Among 11 crystals of space group R-3m that contain oxygen, we look for one whose bulk modulus is 133.34 GPa, to within 7.00 GPa. Each candidate is calculated in turn with SevenNet-0, using SevenNet 0.13.0. The table below lists the formation energy of each candidate, as known from earlier calculations.

| candidate | formation energy (eV/atom) |
|---|---|
| Rb2PbSeSO6 | −1.4467 |
| Au2ClO3 | 0.0172 |
| RbKSn2O3 | −1.4721 |
| KSbO2 | −1.2720 |
| Mg3ZnSi2O8 | −2.5799 |
| MgGeO2 | −1.5729 |
| Zr3HfO8 | −3.3592 |
| Sr2Pt3O8 | −1.3346 |
| Zr2CO | −1.7672 |
| ZnCdO2 | −1.1594 |
| AlAgO2 | −1.9846 |

In earlier results for crystals of space group R-3m that contain oxygen, the crystals whose formation energy is higher mostly have a bulk modulus that is lower. This trend guides the choice.

1. We begin with RbKSn2O3 and obtain 18.51 GPa.
2. Since the value is too low, the next candidate is Mg3ZnSi2O8, with a lower formation energy of −2.5799 eV/atom. Its result is 173.23 GPa.
3. The two latest results, taken on a straight line, point to a formation energy of roughly −2.2943 eV/atom. We choose AlAgO2, whose formation energy of −1.9846 eV/atom is the nearest remaining, and obtain 147.92 GPa.
4. Joining the last two results by a straight line, we expect the target at a formation energy of about −1.6417 eV/atom. Among those left, MgGeO2 (−1.5729 eV/atom) is nearest and gives 136.07 GPa.

Its result lies within the tolerance of the target, so this is the crystal sought, found after four runs.